**Finding a suitable Debye temperature among crystals that contain lithium**

This example searches 8 crystals that contain lithium for a Debye temperature of 276 K, within 10 K. Using ABINIT 10.8.3 with PBEsol, we calculate the candidates one by one.

Each candidate's mean atomic mass is known in advance. The values are as follows.

| candidate | structure | mean atomic mass (u) |
|---|---|---|
| CaLiH3 | cubic perovskite | 10.0 |
| Li2TiAl | Heusler | 22.2 |
| BaLiH3 | cubic perovskite | 29.5 |
| LiI | rock salt | 66.9 |
| LiCl | rock salt | 21.2 |
| BaLiCl3 | cubic perovskite | 50.1 |
| Li3AuO | Pm-3m | 46.8 |
| LiZn | Fd-3m | 36.2 |

In earlier results for crystals that contain lithium, the mean atomic mass and the Debye temperature have mostly moved in opposite directions, so that a higher mean atomic mass usually means a lower Debye temperature. We follow this pattern when choosing the next candidate. Our first choice is LiZn, and its Debye temperature turns out to be 363 K. Too high. Li3AuO, with a higher mean atomic mass of 46.8 u, comes next. It yields 341 K. This is too high, so a crystal with a higher mean atomic mass comes next: BaLiCl3, with 50.1 u. It gives 294 K. This is above the target. A higher mean atomic mass should help. LiI has a mean atomic mass of 66.9 u, and its result is 208 K. After four runs, it is worth taking stock. The rule behind the search, together with the values computed so far, places the wanted mean atomic mass between 50.1 u and 66.9 u. None of the candidates left to try has a value in that interval, so the search stops at this point. Of the crystals computed, BaLiCl3 came closest, at 294 K.